Biaxial strain in the (0001) plane and the volume per atom of AlGa3O6 (R3)

The aim is to find the biaxial strain in the (0001) plane at which the volume per atom of AlGa3O6 (R3) reaches 9.576 Å³, within 0.040 Å³. This is determined by calculations with PBE in VASP 6.6.1. The admissible settings for a run are limited to -3, -1.5, 0, +1.5 and +3 %.

Starting at +1.5 %, the calculation gives 9.951 Å³. At this stage the result was too high. It is known that stretching a crystal usually gives it more volume. Accordingly, the search moved to 0 %, where the calculated value was 9.751 Å³.

A linear estimate from the last two runs places the target near -1.3 %. The closest available setting is -1.5 %, which gives 9.554 Å³. This result lies within the tolerance, and the search ended.